This section describes a search over 12 crystals of space group I-4. The target is an effective electron mass of 0.41 mₑ, with a tolerance of 0.02 mₑ, and each effective electron mass is computed with LDA in GPAW, one candidate at a time. We took the structures as relaxed with r2SCAN and did not relax them again.

The candidates and their band gap, as known from earlier calculations, are these:

<table>
<tr><th>candidate</th><th>band gap (eV)</th></tr>
<tr><td>AlGaAg2Te4</td><td>0.516</td></tr>
<tr><td>NaLaHfSnO6</td><td>3.982</td></tr>
<tr><td>AlGaCdTe4</td><td>1.383</td></tr>
<tr><td>MgCdSi2P4</td><td>1.416</td></tr>
<tr><td>MgZnSi2As4</td><td>1.003</td></tr>
<tr><td>Ga2HgSe4</td><td>0.852</td></tr>
<tr><td>ScAlCdTe4</td><td>1.090</td></tr>
<tr><td>SnSiO4</td><td>3.207</td></tr>
<tr><td>Al4SeC2S</td><td>1.412</td></tr>
<tr><td>AlInCdTe4</td><td>1.181</td></tr>
<tr><td>BeAg2GeS4</td><td>1.288</td></tr>
<tr><td>InAg2BSe4</td><td>0.328</td></tr>
</table>

In crystals of space group I-4, as earlier results show, the effective electron mass is mostly larger when the band gap is larger. This served as our guide in the search. First we calculate AlInCdTe4 and obtain 0.12 mₑ. The last result falls short, so we go to SnSiO4, where the band gap is larger (3.207 eV). The calculation gives 0.59 mₑ. Too high, so we move to a smaller band gap. The candidate MgCdSi2P4 has 1.416 eV and gives 0.42 mₑ. That matches the target of 0.41 mₑ, and the search stops after three runs.